At which pressure does the isotopically pure lattice thermal conductivity at 300 K of MgO (rock salt) reach 90.94 W/(m K), to within 3.00 W/(m K)? We answer this with PET-OMat-S+D3(BJ) calculations in UPET 0.3.1. The set of possible settings is limited to 0, 3, 6 and 12 GPa.

Our first run is at 0 GPa. It yields 60.89 W/(m K).
An extreme setting was used first, and the result was too low. The remaining candidates all lie on one side of it. Next is 6 GPa, with a result of 89.53 W/(m K).
This is within the tolerance, so the search ends here.